Among 9 crystals that contain aluminium, we look for one with an estimated Vickers hardness of 5.2 GPa, within 0.1 GPa. We calculate candidates one by one with PBEsol in VASP 6.6.1. The table lists the bulk modulus of every candidate, taken from earlier calculations.

```
candidate   structure  bulk modulus (GPa)
Al2SbAs          Pmm2                61.4
Al4GaAs5          I-4                70.4
Al5GaN6            Pm               199.9
AlGaBAs3         P3m1                82.4
Al8Sb4As3P         C2                63.8
AlGa2InP4       P-4m2                80.3
AlGaSbAs         Pmm2                60.1
Al4GaP5          Imm2                86.5
Al3GaP4         P-43m                86.5
```

Among crystals that contain aluminium, a higher bulk modulus mostly goes with a higher estimated Vickers hardness, according to earlier results. This guides our next pick.

Our first choice, AlGaBAs3, yields 7.6 GPa.

We need a lower value, so we choose AlGaSbAs, with a lower bulk modulus of 60.1 GPa. Its result is 5.2 GPa.

With this crystal the search is complete after two runs, since it is the one we are looking for.